## Dependence of the mean nearest-neighbour distance of YNi4B (P6/mmm) on biaxial strain in the (10-10) plane

Target: mean nearest-neighbour distance of YNi4B (P6/mmm) equal to 2.244 Å (tolerance 0.001 Å). Varied: biaxial strain in the (10-10) plane. Method: PBEsol, GPAW 26.7.0. Runs exist for 0, +1.2, +2.4 and +3.6 % only. Other settings are not covered.

A first calculation at 0 % gives 2.229 Å. Value so far: too low. Physically, stretching a crystal usually moves its atoms apart. The search therefore moves to +1.2 %, with the result 2.233 Å.

The last two runs, joined by a straight line, give an estimate of +4.5 %. At +3.6 %, the nearest setting available, the result is 2.244 Å. That lies within the tolerance, so no further runs are made.